We seek, among 8 crystals that contain calcium, a crystal with a band gap of 0.6 eV to within 0.1 eV. Each candidate is calculated in turn with LDA, using PySCF 2.15.1. All structures had first been relaxed with HSE06, and the present calculations were carried out on these relaxed structures. The candidates are listed below together with their mean atomic mass, which is known already.

| candidate | mean atomic mass (u) |
|---|---|
| CaCu2S2 (P-3m1) | 46.3 |
| CaCu2Te2 (P-3m1) | 84.5 |
| CaTiO3 (cubic perovskite) | 27.2 |
| CaSe (CsCl type) | 59.5 |
| SrCa2PN (P4/mmm) | 42.6 |
| CaNbNO2 (P4mm) | 35.8 |
| CaCu2Se2 (P-3m1) | 65.0 |
| SrCaTi2O6 (P4/mmm) | 31.9 |

Earlier results for crystals that contain calcium show that those with a higher mean atomic mass mostly have a smaller band gap. This guides the choice among the candidates.

For the first candidate, CaCu2Se2, the band gap is found to be 0.4 eV. To raise the result, a crystal with a lower mean atomic mass is chosen, namely CaSe at 59.5 u, and it yields 0.5 eV. With this value inside the tolerance, the crystal in question has been found.